# Selecting from crystals that contain carbon by minimum direct gap

Goal: a minimum direct gap of 3.0 eV (tolerance 0.1 eV) among 9 crystals that contain carbon. Method: TM in VASP, one candidate per run. Below, each candidate is shown with its mean atomic mass, known in advance.

```
candidate	structure	mean atomic mass (u)
SiC	wurtzite	20.05
MgCN2	R-3m	16.08
TiSi2C3	P3m1	23.34
AlSiCN	P3m1	20.27
LiGaC	half-Heusler	29.56
Al4SeC2S	I-4	30.37
GaSiCN	P3m1	30.96
LiAlC	half-Heusler	15.31
InSiCN	P3m1	42.23
```

Among crystals that contain carbon, earlier results indicate that a higher mean atomic mass usually comes with a smaller minimum direct gap. This tells me which candidate to try. I began with InSiCN, whose minimum direct gap I calculated as 1.6 eV. To bring the value up, I picked GaSiCN, with a lower mean atomic mass (30.96 u), and got 3.0 eV. This is the crystal the search was meant to find, and no further candidates need checking.